**Choosing the thickness of a film with (100) faces that gives GaAlN2 (P-4m2) a target band gap**

Suppose we need GaAlN2 (P-4m2) with a band gap of 3.32 eV, within 0.04 eV. Which thickness of a film with (100) faces achieves this? Calculations with PBE0@PBE in GPAW will tell. Structural relaxation was not part of these runs: it had been done before with PBEsol. Calculations are available only at the following settings: 4.7, 7.9, 11 and 14.1 Å.

A first calculation at 14.1 Å returns 4.14 eV.

Here the first result is too high, and it came from an extreme setting. That leaves settings on one side only. Taking 7.9 Å next, we obtain 3.84 eV.

The direction was right, the distance too short. Going on to 4.7 Å yields 3.34 eV.

We have reached the target of 3.32 eV within the tolerance, so we stop.